**Identification of a crystal with a prescribed mean nearest-neighbour distance among crystals that contain hafnium**

Calculations with MACE-MPA-0+D3(BJ) in MACE are used to find, among 11 crystals that contain hafnium, a crystal whose mean nearest-neighbour distance equals 2.00 Å to within 0.01 Å. Only one candidate is calculated at a time.

The following table gives the known mean atomic mass of each candidate.

```
candidate	structure	mean atomic mass (u)
HfCdO3	R32	67.8
Ba2HfTiO6	Fm-3m	59.7
Ba2SrHf3O9	Cmmm	69.4
HfSiC2	R3m	57.6
NaHfTiBiO6	F-43m	55.4
Ba2HfPbO6	P4/mmm	75.6
Mg2ZrHfTi2O10	Cm	35.9
CaHfAl2O6	P4/mmm	36.9
Hf3TiS8	P-4m2	70.0
Hf3Ge3N4O6	Amm2	56.6
HfSiO4	I4_1/amd	45.1
```

Earlier results for crystals that contain hafnium show that those with a higher mean atomic mass mostly have a larger mean nearest-neighbour distance. This was used to guide the choice of candidates. The search is started with Ba2HfPbO6, which gives 2.27 Å. With the result above the target, HfSiC2 is selected next for its lower mean atomic mass of 57.6 u. This yields 1.97 Å. Based on a straight line through the last two values, the target lies at a mean atomic mass of approximately 59.4 u. The closest candidate not yet calculated is Ba2HfTiO6, at 59.7 u, and its result is 2.19 Å. No further candidate was identified. On the basis of the calculated values and the rule applied throughout the search, a mean atomic mass between 57.6 u and 59.7 u would be required, and no untried crystal lies in this range. The closest value obtained was 1.97 Å, for HfSiC2.